# Matching a wanted work function across films with (010) faces that contain molybdenum

The task: find one of 12 films with (010) faces that contain molybdenum whose work function is 4.640 eV, within 0.030 eV. We calculate candidates one by one with PBEsol in VASP 6.6.1.

For each candidate, earlier calculations provide the mean nearest-neighbour distance. We list these values below.

| candidate | crystal structure | film | mean nearest-neighbour distance (Å) |
|---|---|---|---|
| WMo3Si8(010) | Immm | 11.7 Å | 2.54 |
| Ta3Mo2(010) | Fmmm | 6.9 Å | 2.72 |
| Ti2WMoC4(010) | C2/m | 7.6 Å | 2.08 |
| NbW2Mo(010) | Cmm2 | 4.5 Å | 2.57 |
| VMo3(010) | Cmmm | 6.6 Å | 2.61 |
| W3MoSi8(010) | Cmmm | 3.9 Å | 2.50 |
| TiTa2Mo3(010) | – | 14 Å, Ti at the surface | 2.70 |
| Ta2WMoSi8(010) | Cmm2 | 12.0 Å | 2.54 |
| ZrMo2N3(010) | Cmc2_1 | 15.0 Å | 2.14 |
| MoP2(010) | Cmc2_1 | 11.2 Å | 2.26 |
| TaWMo3(010) | Cm | 4.5 Å | 2.55 |
| TaW2Mo(010) | Cmm2 | 11.3 Å | 2.71 |

Earlier results for films with (010) faces that contain molybdenum show that those with a larger mean nearest-neighbour distance mostly have a larger work function. We use this to guide the choice. First we calculate Ta2WMoSi8(010). We get 4.329 eV. The result lies below the target. The next candidate needs a larger mean nearest-neighbour distance. We take Ta3Mo2(010) (2.72 Å) and get 4.830 eV. We draw a straight line through the last two points. It predicts the target near a mean nearest-neighbour distance of 2.65 Å. The closest remaining candidate is VMo3(010) (2.61 Å). Its result is 4.827 eV. Above the target. Next comes TaWMo3(010), with a smaller mean nearest-neighbour distance of 2.55 Å. It gives 4.554 eV. A straight line through the last two results puts the target at a mean nearest-neighbour distance of about 2.57 Å. NbW2Mo(010) comes nearest among those left, with 2.57 Å. It gives 4.597 eV. We stop the search after five runs. The results and the rule behind the search say that the wanted crystal should have a mean nearest-neighbour distance between 2.57 Å and 2.61 Å. None of the untried candidates lies there. Among the crystals tried, NbW2Mo(010) comes closest, at 4.597 eV.